**Finding the pressure that gives RuMo (WC type) a chosen density**

What pressure brings the density of RuMo (WC type) to 11.099 g/cm³? We accept anything within 0.020 g/cm³ and find it with PET-OMat-S calculations in UPET 0.3.1. The list of possible settings is short: 0, 2.5, 5 and 7.5 GPa. Nothing outside that list can be run.

The first run is at 5 GPa, and it gives 11.307 g/cm³.
Here the physics tells us where to go: pressure raises the density. Our value is too high, so we step to 2.5 GPa and get 11.209 g/cm³.
Putting a straight line through the last two results puts the target at roughly -0.3 GPa. The closest setting is 0 GPa, and there we get 11.101 g/cm³.
Close enough, so no further runs are needed.